## Picking, from crystals that contain magnesium, a crystal with a chosen mean nearest-neighbour distance

The task is to find, among 14 crystals that contain magnesium, a crystal whose mean nearest-neighbour distance is 1.9062 Å within 0.0400 Å. Each candidate is computed in turn with TPSS in VASP 6.6.1.

We start from the mean atomic mass, which is known for all candidates:

| candidate | structure | mean atomic mass (u) |
|---|---|---|
| Mg3ZnTe4 | P-43m | 81 |
| Mg2SnO4 | spinel | 33 |
| MgGeO3 | Cmcm | 29 |
| MgF2 | rutile | 21 |
| MgSO4 | I-4 | 20 |
| Mg4HfN4 | P-43m | 37 |
| MgTiO3 | R3c | 24 |
| MgCdSnO3 | Pmm2 | 51 |
| MgS | P6_3mc | 28 |
| Mg2SiO4 | spinel | 20 |
| Mg6Sb3As | R-3m | 59 |
| Mg6SiSn2 | Immm | 46 |
| Mg3CdSe4 | Cm | 63 |
| Mg2Ge | antifluorite | 40 |

To guide the choice, we use a trend from earlier results for crystals that contain magnesium: those with a higher mean atomic mass mostly have a larger mean nearest-neighbour distance.

We begin with Mg6SiSn2 and obtain 2.8140 Å.

To bring the value down, MgSO4 is calculated (mean atomic mass 20 u, lower): 1.5577 Å.

Drawing a straight line through the last two points suggests a mean atomic mass of roughly 27 u. We take MgS, with 28 u, and obtain 2.4611 Å.

A straight line through the last two results puts the target at a mean atomic mass of about 23 u. Of the remaining candidates, MgTiO3 (24 u) comes nearest and gives 1.9107 Å.

That result matches the target of 1.9062 Å, and the search stops after four runs.